Which of 13 crystals of space group R3m has a maximum zone-centre phonon frequency without LO shift of 390 cm⁻¹, within 20 cm⁻¹? The maximum zone-centre phonon frequency without LO shift is calculated for one candidate at a time, with SevenNet-0 in SevenNet 0.13.0.

The mean nearest-neighbour distance of every candidate is known from earlier calculations. Here they are.

| candidate | mean nearest-neighbour distance (Å) |
|---|---|
| PrYO2F2 | 2.368 |
| Zn5Te4Se | 2.618 |
| AlAuTe2 | 2.663 |
| TiBiO3 | 2.055 |
| CuSbSeO | 2.208 |
| ZnCdTeSe | 2.590 |
| Ti4CrFe2Co | 2.541 |
| TiMoN | 2.053 |
| GaAlAs2 | 2.482 |
| Al3InSb2P2 | 2.495 |
| ZrHfGe2O6 | 2.018 |
| Al4InN5 | 1.918 |
| Si3Ge3Sn4 | 2.559 |

Among crystals of space group R3m, earlier results link mean nearest-neighbour distance and maximum zone-centre phonon frequency without LO shift. A larger mean nearest-neighbour distance mostly means a lower maximum zone-centre phonon frequency without LO shift. We pick candidates on that basis.

Start with Al3InSb2P2. The result is 424 cm⁻¹.

The value is too high. A larger mean nearest-neighbour distance should help, so we try Si3Ge3Sn4 (2.559 Å). It gives 377 cm⁻¹.

This crystal matches the target. The search ends.